The thickness of a film with (001) faces at which HfTa2C3 (Immm) has the wanted surface energy

Which thickness of a film with (001) faces puts the surface energy of HfTa2C3 (Immm) at 3.352 J/m², within 0.008 J/m²? Calculations with PET-OMat-S in UPET 0.3.1 settle it. Runs are only available at 4.8, 9.6, 14.4 and 19.2 Å.

At 14.4 Å the result is 3.334 J/m². That falls short, and the direction isn't clear from one run. At 19.2 Å I get 3.333 J/m². Wrong direction, so next is 9.6 Å on the other side: 3.353 J/m². That is close enough, so the search stops after three runs.